Finding the pressure that gives H8C14N (C2/c) a set lattice parameter a

Search over pressure for H8C14N (C2/c): the lattice parameter a should come to 10.0609 Å within 0.0400 Å. Calculations: rVV10, the unnamed code. Only the settings 0, 1.5, 3, 4.5 and 6 GPa are open for runs.

Starting at 0 GPa, the result is 10.8782 Å. The last result is too high, and pressure usually shortens the lattice parameters. The next run therefore uses 1.5 GPa and gives 10.5181 Å. A straight line through the last two runs reaches the target at about 3.4 GPa. Nearest available setting: 3 GPa, giving 10.3084 Å.

The last two points put the target near 4.8 GPa on a straight line. Run at 4.5 GPa, the nearest available, gives 10.1631 Å. Drawing a straight line through the last two results gives about 5.6 GPa. 6 GPa is the nearest setting and yields 10.0520 Å. This is within the tolerance, so the search ends.

The full set of runs follows, in order of execution.

| pressure (GPa) | a (Å) |
|---|---|
| 0 | 10.8782 |
| 1.5 | 10.5181 |
| 3 | 10.3084 |
| 4.5 | 10.1631 |
| 6 | 10.0520 |